We look for a crystal among 8 crystals of three elements whose effective hole mass is 0.55 mₑ, to within 0.05 mₑ. Each candidate is calculated separately with SG4, using VASP 6.6.1.

For each candidate, the minimum direct gap is known from previous calculations, as listed here.

```
candidate  structure  minimum direct gap (eV)
Ca2MgO3        P-3m1                      4.3
Bi2TeO6         Cmce                      1.4
MgCd4Te5         R3m                      0.9
LaLuSe3         Pnma                      1.7
Al2SbAs          R3m                      0.4
Cd2GeO4        I-42d                      1.1
Ba2MgO3        P-3m1                      2.3
AlAgTe2        P-4m2                      0.6
```

For crystals of three elements, earlier results indicate that the effective hole mass is mostly larger when the minimum direct gap is larger. The next candidate is chosen with this in mind.

1. For Al2SbAs, the first candidate, the effective hole mass is 0.19 mₑ.
2. Since we are below the target, we move to a larger minimum direct gap. MgCd4Te5, at 0.9 eV, gives 0.21 mₑ.
3. Too low. The next candidate should have a larger minimum direct gap, so we take Cd2GeO4, whose minimum direct gap is 1.1 eV. Result: 1.56 mₑ.

The search ran for three runs and did not find the wanted crystal. Both the rule that steered it and the results so far call for a minimum direct gap between 0.9 eV and 1.1 eV. The list of untried candidates contains no crystal with a minimum direct gap in that range. The closest result was that of MgCd4Te5, 0.21 mₑ.